Screening crystals of space group R3m for a given minimum direct gap

Which of 12 crystals of space group R3m has a minimum direct gap of 4.2 eV, within 0.2 eV? We compute the minimum direct gap one candidate at a time with mBJ in VASP 6.6.1. These calculations use structures relaxed with PBEsol.

Candidates and their mean atomic mass, known beforehand:

| candidate | mean atomic mass (u) |
|---|---|
| ZrHf2Ge2O10 | 50 |
| NaHO | 13 |
| Al3Ga4N7 | 33 |
| Si3SnO8 | 28 |
| CdPb3Te2Se2 | 143 |
| MgGeN2 | 31 |
| SiGe9 | 68 |
| GaInP2 | 62 |
| CaAlInO4 | 35 |
| Ge2SiN4 | 33 |
| SrAlInO4 | 42 |
| SrTiO3 | 37 |

The choice is guided by earlier results for crystals of space group R3m: where the mean atomic mass is higher, the minimum direct gap is mostly smaller. We start with CaAlInO4, which gives 4.5 eV. Since the value is too high, we pick SrAlInO4 with its higher mean atomic mass (42 u) and obtain 4.2 eV. SrAlInO4 reaches 4.2 eV, which meets the target.